The question is at which strain along [001] under uniaxial stress the effective hole mass of Si2GeSnO8 (Pm) reaches 1.39 mₑ, within 0.01 mₑ. Calculations with r2SCAN in VASP 6.6.1 answer it. Calculations are available only at 0, +0.8, +1.6 and +2.4 %.

A first calculation at +1.6 % gives 1.46 mₑ. The value is too high, but one run cannot show the direction. A second run at +2.4 % gives 1.51 mₑ. A straight line through the last two runs reaches the target at about +0.48 %. The nearest available setting, +0.8 %, gives 1.42 mₑ. Drawn through the last two runs, a straight line meets the target at about +0.27 %. The next run is at 0 %, the nearest setting, and gives 1.39 mₑ. The result meets the target of 1.39 mₑ within the tolerance, so the search stops here.

Each run described above appears in the table below, in the order carried out.

| strain (%) | hole mass (mₑ) |
|---|---|
| 1.6 | 1.46 |
| 2.4 | 1.51 |
| 0.8 | 1.42 |
| 0 | 1.39 |